**Finding the biaxial strain in the (001) plane that gives Al2NiRu (P4/mmm) a chosen Fermi velocity**

For Al2NiRu (P4/mmm), a Fermi velocity of 5.444 ×10⁵ m/s is targeted, with a tolerance of 0.006 ×10⁵ m/s. The biaxial strain in the (001) plane is varied, and each setting is calculated with PBE in FLEUR MaX-R8.1. The crystal structures had been relaxed with PBEsol before these calculations. The available runs cover the settings 0, +1, +2 and +3 %. No other setting can be run.

At 0 %, the result is 5.321 ×10⁵ m/s. The first run was made at an extreme setting. Its result was too low. This left only the settings on one side as candidates. The next choice was +2 %, which gave 5.382 ×10⁵ m/s. The result moved toward the target without reaching it. A run further along, at +3 %, gives 5.442 ×10⁵ m/s. With this result, the target of 5.444 ×10⁵ m/s is met within the tolerance. The search is complete.

For reference, the following table gathers the runs in their original order.

| strain (%) | mean Fermi velocity (×10⁵ m/s) |
|---|---|
| 0 | 5.321 |
| 2 | 5.382 |
| 3 | 5.442 |